Selecting from crystals that contain lead by formation energy

The formation energy should be -0.562 eV/atom, within 0.080 eV/atom. Candidates: 11 crystals that contain lead, calculated in turn with PBEsol in the unnamed code.

Known volumes per atom of the candidates, from earlier calculations:

```
candidate            volume per atom (Å³)
La4SnPb3O4 (I4mm)                   23.30
PbSb2O6 (R3)                        14.73
Au2Pb3O5F2 (I4/mmm)                 15.36
Li2WPbO6 (P4/m)                     11.97
Si2Ge5Sn2Pb (C2)                    25.76
SiPbP2 (I-42d)                      21.78
PbSeS (P4/mbm)                      24.55
AgPbAs (P4_2/mmc)                   27.37
CdPb6Se7 (R-3m)                     27.44
GePb (zinc blende)                  31.65
CdAg2PbTeS3 (Cm)                    26.47
```

Earlier results for crystals that contain lead show that those with a larger volume per atom mostly have a higher formation energy. This guides the choice of the next candidate.

Au2Pb3O5F2 is calculated first and gives -0.790 eV/atom. The result is too low. Moving to a larger volume per atom, La4SnPb3O4 at 23.30 Å³ gives -2.192 eV/atom. La4SnPb3O4 does not follow the trend in volume per atom and moves away from the target. Proceeding with the remaining candidates. To bring the value up, GePb is chosen for its larger volume per atom (31.65 Å³). Result: 0.283 eV/atom. From the last two results on a straight line, the target lies at about 28.80 Å³ in volume per atom. The run on CdPb6Se7 (27.44 Å³) gives -0.528 eV/atom. The result is close enough to -0.562 eV/atom, and the search ends with this crystal.